Searching crystals that contain germanium for a chosen density

So here's the problem: of 10 crystals that contain germanium, which one has a density of 11.15 g/cm³, to within 0.20 g/cm³? We'll compute the density one candidate at a time, with r2SCAN in VASP 6.6.1.

What we already know for every candidate is the mean atomic mass, listed here.

| candidate | structure | mean atomic mass (u) |
|---|---|---|
| Zr4Co7Ge6 | Im-3m | 71 |
| HfGeO4 | I4_1/amd | 53 |
| PdRuGe | P4/nmm | 93 |
| Zn4Ge2SnPbAs8 | C2 | 83 |
| MnGeO3 | R3c | 35 |
| Si3GeO8 | P2/m | 24 |
| Si3Ge5 | Amm2 | 56 |
| Ni3IrSi3Ge | Pm | 66 |
| LiBe2Ge2 | P4/nmm | 34 |
| AuRuGe2 | Pmn2_1 | 111 |

Earlier results for crystals that contain germanium show that those with a higher mean atomic mass mostly have a higher density. That gives us a way to choose the next candidate.

So we try Si3GeO8 first, and the density is 4.82 g/cm³. Since that's too low, we look for a higher mean atomic mass. For PdRuGe the mean atomic mass is 93 u, and the result is 10.12 g/cm³. If we draw a straight line through the last two points, the target sits at a mean atomic mass near 106 u. The closest remaining candidate is AuRuGe2, at 111 u, which gives 11.20 g/cm³. This is close enough to the target of 11.15 g/cm³, so the search can stop with this crystal.